Using PBE in Quantum ESPRESSO, we calculate the ionisation energy of 13 films with (100) faces one by one until a value of 3.836 eV, within 0.100 eV, is found.

The table below lists the mean nearest-neighbour distance of the candidates, as obtained in earlier calculations.

\begin{tabular}{lrrr}
\hline
candidate & crystal structure & film & mean nearest-neighbour distance (Å) \\
\hline
SiGeO4(100) & P2\_1 & 4.4 Å & 1.66 \\
AlFeF5(100) & Immm & 7.2 Å & 1.82 \\
SnSiO4(100) & Pmn2\_1 & 9.0 Å & 1.82 \\
YTaO4(100) & P2\_1 & 5.2 Å & 1.98 \\
Sc5AlN6(100) & C2/m & 20.1 Å & 2.17 \\
TaSi2BiO8(100) & I-4m2 & 10.3 Å & 1.74 \\
TiSnO4(100) & Cmmm & 10.0 Å & 1.95 \\
Ga3As2N(100) & Imm2 & 5.7 Å & 2.12 \\
Bi2SeO2(100) & I4/mmm & 3.9 Å & 2.29 \\
ZrHfO4(100) & Pmmn & 7.2 Å & 2.02 \\
InAlN2(100) & Pna2\_1 & 14.4 Å & 1.93 \\
LaCuSO(100) & P4/nmm & 8.0 Å & 2.28 \\
YSc4N5(100) & C2/m & 9.4 Å & 2.10 \\
\hline
\end{tabular}

For films with (100) faces, earlier results indicate that the ionisation energy is mostly lower when the mean nearest-neighbour distance is larger. The search makes use of this. Starting with Sc5AlN6(100), we obtain an ionisation energy of 3.364 eV. Since the result is too low, the next candidate should have a smaller mean nearest-neighbour distance. We choose YSc4N5(100), with 2.10 Å, and obtain 3.769 eV. This crystal is therefore the one that was sought, and the search ends after two runs.